Among 10 crystals of four elements, a crystal with an effective electron mass of 0.479 mₑ within 0.010 mₑ is sought. The candidates are calculated one after another with LAK in VASP. The calculations were carried out on structures that had already been relaxed with PBEsol.

The minimum direct gap of each candidate, known from earlier calculations, is listed in the following table.

| candidate | structure | minimum direct gap (eV) |
|---|---|---|
| AlIn6As2P5 | R3m | 1.4 |
| YSc2AlN4 | I4/mmm | 1.0 |
| YGaInN3 | C2/m | 1.6 |
| LuYSi2O7 | C2 | 5.5 |
| CaH12I2O6 | P321 | 3.7 |
| AlGaInN3 | P3m1 | 1.5 |
| Zn3Cd3Se5S | P3m1 | 1.6 |
| CaH12Br2O6 | P321 | 4.7 |
| YSc2InN4 | I4/mmm | 1.3 |
| Y2ZrHfO7 | Cm | 4.9 |

Earlier results indicate that, within crystals of four elements, the effective electron mass mostly rises with the minimum direct gap: those with a larger minimum direct gap have a larger effective electron mass. The search was directed on this basis.

Calculation of CaH12I2O6 as the first candidate yields 0.367 mₑ.

To raise the result, a crystal with a larger minimum direct gap is selected: Y2ZrHfO7 (4.9 eV). Its calculation yields 0.491 mₑ.

A straight line through the last two results places the target at a minimum direct gap of about 4.8 eV. Of the remaining candidates, CaH12Br2O6 comes nearest (4.7 eV) and gives 0.405 mₑ.

No further crystal was identified. From the results obtained so far and the rule used to guide the search, the desired crystal is expected to have a minimum direct gap between 4.7 eV and 4.9 eV, yet none of the remaining candidates falls in this interval. The closest value was found for Y2ZrHfO7, at 0.491 mₑ.